In this example we search for a value of the pressure. At that value, the mean nearest-neighbour distance of Al8Co3Ni2Cu3 (Pmm2) should be 2.39 Å, give or take 0.01 Å. We use PBEsol in VASP 6.6.1 for every run. Keep in mind that only a few settings are available. They are 0, 5, 10 and 20 GPa.

We begin at 0 GPa. The first run gives 2.47 Å.

The current value is too high. Here the physics helps, since pressure usually brings the atoms closer together. The next setting is therefore 10 GPa. It gives 2.43 Å.

From the last two runs, a linear estimate gives about 20.0 GPa. The nearest available setting is 20 GPa. It yields 2.39 Å.

This is within the tolerance. So the search stops here.